I search for the pressure that gives TiSe2 (CdI2 type) a maximum zone-centre phonon frequency without LO shift of 326 cm⁻¹ (tolerance 3 cm⁻¹), calculating with rev-vdW-DF2 in VASP. The settings available to me are 0, 1.5, 3 and 6 GPa, and no others.

At 0 GPa the first run gives 298 cm⁻¹. My first run was at one end of the range of settings, and its value came out too low. That leaves only settings on one side, so I ran 3 GPa next. It gives 316 cm⁻¹. Taking the last two points as a straight line puts the target at roughly 4.7 GPa, so I go to 6 GPa, the nearest setting. It gives 332 cm⁻¹. No setting reaches 326 cm⁻¹ within the tolerance. The neighbouring settings 3 GPa and 6 GPa give results on either side of it, but neither is close enough. The closest is 6 GPa, at 332 cm⁻¹. A straight line between the two results reaches 326 cm⁻¹ at about 4.9 GPa.